Steering the mean nearest-neighbour distance of Hf2CN4 (P-3m1) with the biaxial strain in the (0001) plane

The goal is to find the biaxial strain in the (0001) plane at which the mean nearest-neighbour distance of Hf2CN4 (P-3m1) comes to 1.705 Å, give or take 0.002 Å. The tool for this is LDA, run in GPAW 26.7.0. Runs were possible at a fixed set of values, namely 0, +1, +2 and +3 %.

The search begins at 0 %, which gives 1.701 Å.

So far the value is too low. Physics tells us that stretching a crystal usually moves its atoms apart. That points the search toward +2 %. The run there gives 1.720 Å.

The runs at 0 % and +2 % bracket the target. A run at +1 %, in between, gives 1.711 Å.

The search ends without a match. Settings 0 % and +1 % are neighbours, and the target of 1.705 Å lies between their results. Neither result is within the tolerance, though. The closer of the two is 0 %, at 1.701 Å. A straight line between them would reach the target at about +0.4 %.

All of the calculations described so far appear below. They are listed in the order they were run.

```
strain (%),mean nearest-neighbour distance (Å)
0,1.701
2,1.720
1,1.711
```